We look for a crystal with an extinction coefficient at 193 nm of 0.8, allowing 0.1, among 12 crystals of three elements. One candidate at a time is calculated with HSE06 in VASP 6.6.1.

For each candidate, the band gap is already known from previous calculations:

```
candidate,structure,band gap (eV)
Mg3BN3,P4/mmm,1.32
Ba2SnO4,I4/mmm,4.43
LaAlO3,cubic perovskite,4.90
LaYO3,cubic perovskite,3.47
CaHF,P4/nmm,3.82
MgAs2P2,P2_1/c,0.79
Ge3PbTe4,R3m,0.87
KCdF3,cubic perovskite,5.07
Sc3GaN4,P-43m,3.29
Mg5ZnO6,P-6m2,4.38
ScB3N4,P-43m,4.24
CaAg2S2,P-3m1,1.87
```

To choose among the candidates, we use what earlier results for crystals of three elements show: a larger band gap mostly comes with a lower extinction coefficient at 193 nm. First calculated is Mg5ZnO6, and the result is 0.2. The result falls short, and the next choice is Sc3GaN4, whose band gap of 3.29 eV is smaller. It yields 1.5. A linear estimate through the last two results gives a band gap of about 3.88 eV. Next is CaHF, with 3.82 eV, the closest among the remaining candidates. The result is 0.4. The last two points, on a straight line, reach the target at a band gap near 3.63 eV. The nearest candidate still untried is LaYO3 (3.47 eV), which gives 1.4. The search stops here without a result. Applied to the results so far, the rule used in this search narrows the band gap of the wanted crystal to the interval from 3.47 eV to 3.82 eV. No untried candidate lies in that interval. The closest computed value is 0.4, which is that of CaHF.